At which biaxial strain in the (010) plane does the in-plane stress of Mn5FeSn2 (Amm2) reach -5.795 GPa, within 0.500 GPa? Calculations with PET-OMat-S in UPET 0.3.1 answer this. Only the settings -2.4, -1.2, +1.2 and +2.4 % are available for calculation.

At +2.4 %, the calculation returns 4.883 GPa. The current value is too high. It is known that more stretching needs more tensile stress, so the search shifts to -1.2 % and finds -3.064 GPa.

Fitting a straight line to the last two runs, we expect the target at about -2.4 %. The run at -2.4 %, the nearest setting, returns -5.904 GPa. This one is within the tolerance, and the search finishes.

The table that follows brings the runs together in the order in which we performed them.

```
strain (%)  in-plane stress (GPa)
2.4                         4.883
-1.2                       -3.064
-2.4                       -5.904
```